Among 14 crystals that contain silicon, we look for an electronic permittivity of 15.07, within 0.20. One candidate at a time, PBE calculations in Quantum ESPRESSO 7.5 give the electronic permittivity. We relax the crystal structures with PBEsol before these calculations.

The following table gives the band gap of the candidates, taken from earlier calculations.

```
candidate     structure  band gap (eV)
TiSiO4            F-43m           4.14
Mg4TiSiO8         F-43m           4.70
Mg4SiGeO8         F-43m           4.01
SnSiO4            F-43m           3.00
Si2GeN4          spinel           3.22
HfSiO4            F-43m           4.76
ZrSiO4            F-43m           4.91
HfPtSi     half-Heusler           1.32
Si3N4            P6_3/m           4.32
Si3N4             Fd-3m           3.41
Si3GeC4            P3m1           1.99
SiO2           fluorite           2.08
HfSiO4             Cmmm           2.01
Si3N4             I-43d           4.11
```

Earlier results for crystals that contain silicon show that those with a larger band gap mostly have a lower electronic permittivity. We use this to guide the choice.

First comes Mg4TiSiO8, with a result of 3.45.

We need a higher result, so we take HfPtSi, with a smaller band gap of 1.32 eV. The calculation gives 15.17.

This crystal meets the target of 15.07, so the search ends after two runs.